One at a time, candidates from 12 silicon-doped crystals are calculated with PBE in VASP, until one shows a maximum gap near the Fermi level of 3.875 eV within 0.100 eV. The following values of distance to the site's neighbours come from earlier calculations on the candidates.

```
candidate  crystal structure                                                               defect  mean distance to neighbours (Å)
AlGa4B3N8               Pmm2                                           Si-doped, cell of 32 atoms                             1.76
Sr2ZnP2                 Ibam                                           Si-doped, cell of 30 atoms                             2.50
Ga4As3P                 Amm2                                           Si-doped, cell of 32 atoms                             2.41
OsSb2                   Pnnm                                           Si-doped, cell of 24 atoms                             2.80
GaAlP2                  P3m1                                           Si-doped, cell of 36 atoms                             2.30
Ga5As3P2                 R3m                                           Si-doped, cell of 30 atoms                             2.40
Ga7Te10                  R32                                           Si-doped, cell of 34 atoms                             2.59
MgZnAl4O8              F-43m                                           Si-doped, cell of 28 atoms                             1.84
ScNiSb          half-Heusler                                           Si-doped, cell of 24 atoms                             2.56
ZrO2                  P2_1/c                                           Si-doped, cell of 24 atoms                             2.07
AlInSbP                  R3m                                           Si-doped, cell of 28 atoms                             2.55
GaP                    I-4m2  Si-doped, +1.2% biaxial strain in the (001) plane, cell of 32 atoms                             2.31
```

Earlier results for silicon-doped crystals show that those with a larger distance to the site's neighbours mostly have a smaller maximum gap near the Fermi level. This guides the choice of the next candidate.

1. The first candidate is Si-doped Ga7Te10, with a maximum gap near the Fermi level of 0.775 eV.
2. The value falls short of the target. Next is Si-doped MgZnAl4O8, which has a smaller distance to the site's neighbours (1.84 Å), and it gives 3.881 eV.

Since the value is within the tolerance, this crystal is the answer, and no further crystals need to be checked.